Finding the strain along [100] under uniaxial stress that gives TiNbN2 (C2/m) the wanted transverse strain

The task is to find out at which strain along [100] under uniaxial stress the transverse strain of TiNbN2 (C2/m) equals 0.24 %, within 0.05 %, using calculations with PET-OMAD-S in UPET. The available settings are -1.6, -0.8, +0.8 and +1.6 %, and runs can only be done at these values.

At +1.6 %, the first calculation gives -0.49 %. So far the value is too low. Here some physics helps: a crystal that is stretched in one direction usually shrinks across it. Following that, we try -0.8 % and get 0.26 %. This falls within the tolerance, so the search is finished. Between the runs, the value should pass 0.24 % at about -0.736 %, if we interpolate.